## Adjusting biaxial strain in the (010) plane to reach a target mean nearest-neighbour distance in FeSb2 (Pnnm)

Target for this search: a mean nearest-neighbour distance of 2.549 Å for FeSb2 (Pnnm), within 0.001 Å, set by choosing the biaxial strain in the (010) plane. The runs are done with MACE-MPA-0 in MACE 0.3.16. We can run the calculations at -2.25, -1.5, -0.75 and 0 %, and at no other settings.

Starting at 0 %, the calculation gives 2.553 Å.

Our value at this stage is too high, and stretching a crystal usually moves its atoms apart. The next setting is therefore -0.75 %, with a result of 2.549 Å. The search is complete after two runs, since the value meets the tolerance.